We search for the pressure that brings the minimum direct gap of HfSn3O8 (P2) to 2.57 eV. The tolerance is 0.02 eV. All runs use PBEsol in VASP. The runs are limited to 0, 3, 6 and 12 GPa.

The first run, at 0 GPa, gives 2.31 eV. The first run sat at the edge of the available settings. Its value came out too low. All remaining candidates lie on one side, and 3 GPa is next. It yields 2.45 eV.

Drawing a straight line through the last two results gives about 5.6 GPa. The nearest setting we can use is 6 GPa. There the value is 2.57 eV. The target of 2.57 eV is reached at 6 GPa, where the value is 2.57 eV.